# Search among crystals of four elements for a target longitudinal speed of sound

Objective: a longitudinal speed of sound of 5.52 km/s ± 0.10 km/s among 11 crystals of four elements. Method: SevenNet-l3i5 in SevenNet, one candidate per run.

The mean nearest-neighbour distance of each candidate is known from earlier calculations and is listed below.

<table>
<tr><th>candidate</th><th>structure</th><th>mean nearest-neighbour distance (Å)</th></tr>
<tr><td>Cs4NbTlBr12</td><td>R-3m</td><td>2.91</td></tr>
<tr><td>BaFe2AsP</td><td>I4mm</td><td>2.46</td></tr>
<tr><td>Ca2HfRuO6</td><td>C2/m</td><td>2.09</td></tr>
<tr><td>Al3BSb3As</td><td>R3m</td><td>2.49</td></tr>
<tr><td>SrZr2SnO6</td><td>Pmm2</td><td>2.14</td></tr>
<tr><td>Mg6TeSO12</td><td>R-3</td><td>1.89</td></tr>
<tr><td>Lu6AlGaO12</td><td>R-3</td><td>2.05</td></tr>
<tr><td>KRu2BiO6</td><td>Imm2</td><td>2.09</td></tr>
<tr><td>NaLiY2Te4</td><td>Cm</td><td>3.01</td></tr>
<tr><td>MgZnHg2Se4</td><td>I-42m</td><td>2.60</td></tr>
<tr><td>Nb2WCN2</td><td>Pm</td><td>2.09</td></tr>
</table>

The choice of candidates follows a trend seen earlier for crystals of four elements. Where the mean nearest-neighbour distance is larger, the longitudinal speed of sound is mostly lower.

1. First candidate: Ca2HfRuO6. Calculated longitudinal speed of sound: 6.43 km/s.
2. The value exceeds the target. Next is SrZr2SnO6, which has a larger mean nearest-neighbour distance (2.14 Å). Result: 5.47 km/s.

The search ends here with this crystal. Total: two runs.